The question was which of 8 crystals that contain silicon has a band gap of 7.470 eV, within 0.300 eV. I calculated the band gap one candidate at a time with PBE0@PBE in GPAW 26.7.0. These calculations start from structures that had already been relaxed with PBEsol.

The mean atomic mass was already known for every candidate, as listed below.

| candidate | mean atomic mass (u) |
|---|---|
| Si3Sn (P-4m2) | 50.7 |
| Hf2SiGe3N8 (Cm) | 51.1 |
| SiCO4 (Cc) | 17.3 |
| K2SiF6 (Fm-3m) | 24.5 |
| Si7Ge (Pm) | 33.7 |
| ZrSi2O6 (C222) | 27.0 |
| CaLiSiHO4 (P2_1) | 17.5 |
| Hf5SiN8 (I-4) | 73.8 |

The guide here was a trend from earlier results for crystals that contain silicon, in which a higher mean atomic mass mostly comes with a smaller band gap.

First up was Si7Ge, with a result of 1.474 eV. That is too low, so the next candidate needed a lower mean atomic mass: SiCO4, with 17.3 u. It gave 9.612 eV. Drawing a straight line through the last two points suggests a mean atomic mass of roughly 21.6 u. The closest remaining candidate is K2SiF6, at 24.5 u, which gave 10.590 eV. Contrary to the rule of thumb, K2SiF6 ended up further from the target, so other things besides the mean atomic mass matter too. Since the result was too high, I moved to a crystal with a higher mean atomic mass, ZrSi2O6 (27.0 u), and got 7.548 eV. That matches the target of 7.470 eV, so the search among the crystals ended here after four runs.